Among 11 crystals that contain sulfur, we are looking for one whose Young's modulus is 57.43 GPa, to within 3.00 GPa. Each candidate is calculated in turn with PET-OMat-S in UPET. Earlier calculations provide the volume per atom of every candidate, as listed here.

| candidate | structure | volume per atom (Å³) |
|---|---|---|
| NaNbS2 | P6_3/mmc | 18.24 |
| Hg3SeS2 | P3m1 | 28.23 |
| Li2MgSiS4 | Pmn2_1 | 20.47 |
| ZnCo4CuS8 | F-43m | 15.59 |
| PdS | P4_2/mmc | 19.32 |
| Se3S | Im-3m | 21.31 |
| Be4CdSe4S | Imm2 | 18.86 |
| Co3Ni3Sn4S4 | Cm | 16.15 |
| Cd4Hg2SeS5 | P3m1 | 27.02 |
| Mg3Ag2S4 | P-43m | 22.71 |
| Ba3SeS2 | P-3m1 | 34.85 |

For crystals that contain sulfur, earlier results point to an opposite trend: a larger volume per atom mostly means a lower Young's modulus. That trend guides our choice.

Our first calculation is for Se3S, with a result of 21.91 GPa.

The value lies below the target, so we turn to ZnCo4CuS8, whose volume per atom of 15.59 Å³ is smaller. It comes out at 101.61 GPa.

Joining the last two results with a straight line points to a volume per atom of about 18.76 Å³. Among the remaining crystals, Be4CdSe4S is closest with 18.86 Å³. It yields 102.15 GPa.

Be4CdSe4S did not behave as the rule of thumb suggested: its result moved away from the target. So the volume per atom is not the whole story, and we keep searching. We are too high, which points to a crystal with a larger volume per atom. With 20.47 Å³, Li2MgSiS4 fits, and it gives 46.50 GPa.

A straight line through the last two results puts the target at a volume per atom of about 20.15 Å³. Of the candidates left, PdS comes nearest (19.32 Å³), and it gives 57.69 GPa.

That makes this crystal the one we wanted, and the search is done.